### Search over strain along [11-20] under uniaxial stress for a wanted band gap in Mg2Cd4Te3Se3 (P3m1)

Search over strain along [11-20] under uniaxial stress for Mg2Cd4Te3Se3 (P3m1), target band gap 0.947 eV within 0.007 eV, using r2SCAN in VASP. Relaxation of the structures was done earlier, with PBEsol. Runs are possible only at -2.4, -1.6, -0.8 and 0 %.

The first setting, 0 %, gives 0.968 eV. Value too high at the extreme setting of the first run. That leaves settings on one side only. Next: −0.8 %, giving 0.933 eV. No setting meets the target. The target of 0.947 eV lies between the results for −0.8 % and 0 %, but neither is within tolerance. Closest is −0.8 %, with 0.933 eV. A straight line between the two results reaches the target at about −0.48 %.